# CdSe (wurtzite): setting the maximum gap near the Fermi level by adjusting the share of Cd replaced by Be

You wanted to know what share of Cd replaced by Be brings the maximum gap near the Fermi level of CdSe (wurtzite) to 1.34 eV, give or take 0.01 eV. I ran r2SCAN calculations in VASP to find out. The set-up only allows runs at 0, 5.56, 12.5 and 25 %, so I can't check any intermediate values.

At 5.56 %, the starting point, the result was 1.18 eV.
Too low, then, though from one point there's no telling which way to go. I therefore did a second run at 0 %, which came out at 1.09 eV.
Fitting a straight line to the last two runs points to about 15.4 %. The run at 12.5 %, as close to that as the settings allow, gave 1.29 eV.
Since the value moved towards the target without reaching it, I carried on in the same direction to 25 %, which gave 1.34 eV.
That falls within the tolerance, so no further runs were needed.